For Ca3WO6 (P2_1/c), a lattice parameter b of 5.31 Å is wanted, with a tolerance of 0.03 Å. The share of Ca replaced by Mg is changed from run to run, and the lattice parameter b is calculated each time with PBEsol in VASP 6.6.1. The choice of settings is limited, since a run can be set up only at 0, 33.3, 66.7, 83.3 and 100 %.

A value of 5.38 Å is found in the first run, which is made at 83.3 %.

Here the result lies too high. To find out which way to go, a second run is needed, and it is made at 100 %. A value of 5.31 Å is obtained. This is within the tolerance, so the search is complete.